The aim here is to identify, among 10 crystals that contain scandium, a crystal whose effective electron mass equals 0.56 mₑ within 0.01 mₑ. Candidates are calculated one after another with LDA in FLEUR. The structures used here are those obtained from a previous relaxation with PBEsol. The candidates, together with their band gaps from earlier calculations, are listed below.

| candidate | band gap (eV) |
|---|---|
| YScAlGaN4 (Cm) | 1.20 |
| La2ScInO6 (P2_1/c) | 4.13 |
| ScIn2N3 (P-3m1) | 1.24 |
| MgSc4ZnO8 (F-43m) | 3.50 |
| RbScSe2 (R-3m) | 1.20 |
| Sc4InN5 (C2/m) | 0.65 |
| Sc4InN5 (R-3m) | 0.36 |
| Sc2AlInN4 (Cm) | 1.22 |
| Sc2AlInN4 (R3m) | 0.87 |
| Y2ScInN4 (R3m) | 0.76 |

Among crystals that contain scandium, a larger band gap has in earlier results mostly gone together with a larger effective electron mass. The search draws on this tendency.

1. The first calculation, for ScIn2N3, gives an effective electron mass of 0.17 mₑ.
2. This result is too low, so a crystal with a larger band gap is taken next: La2ScInO6, with a band gap of 4.13 eV. It gives 0.86 mₑ.
3. This result is too high, so a crystal with a smaller band gap is taken next: MgSc4ZnO8, with a band gap of 3.50 eV. It gives 0.56 mₑ.

The result matches the target of 0.56 mₑ, so this crystal is the one sought.